# Selecting among crystals of four elements by effective electron mass

Target: an effective electron mass of 0.11 mₑ, within 0.01 mₑ, among 14 crystals of four elements. Each candidate is calculated with PBE+D3(BJ) in SIESTA, one after the other. The crystal structures were relaxed beforehand with a different method, PBE.

For each candidate, the band gap is already known from earlier calculations:

\begin{tabular}{lr}
\hline
candidate & band gap (eV) \\
\hline
AlGa2As2P (P3m1) & 0.884 \\
Na2BiSbO6 (R3) & 1.457 \\
La3AgSiS7 (P6\_3) & 1.906 \\
Al3In3AsP5 (P1) & 1.500 \\
Mg3Zn2CdO6 (P3m1) & 0.628 \\
Si2Ge3SnN8 (R-3m) & 1.185 \\
Mg2Zn2TeS3 (Pmm2) & 1.164 \\
Al2Ga3As4P (R3m) & 0.833 \\
MgZn2Cd3S6 (P3m1) & 1.533 \\
Zn2GeSnN4 (Pc) & 0.958 \\
ZnCdSeS (P3m1) & 0.848 \\
Zn2Cd5HgSe8 (P3m1) & 0.311 \\
Mg2Zn2TeSe3 (Fmm2) & 1.696 \\
Mg3Cd3SeS5 (P3m1) & 1.793 \\
\hline
\end{tabular}

Earlier results for crystals of four elements show that those with a larger band gap mostly have a larger effective electron mass. The search uses this to choose the next candidate.

The first candidate is Na2BiSbO6, with an effective electron mass of 0.41 mₑ. To lower the result, the search moves to a smaller band gap, choosing AlGa2As2P (0.884 eV). Its result is 0.08 mₑ. From the last two results, a linear estimate puts the target at about 0.936 eV in band gap. Among those left, Zn2GeSnN4 is nearest at 0.958 eV, and its result is 0.11 mₑ. This crystal is the one that was looked for, and the search ends after three runs.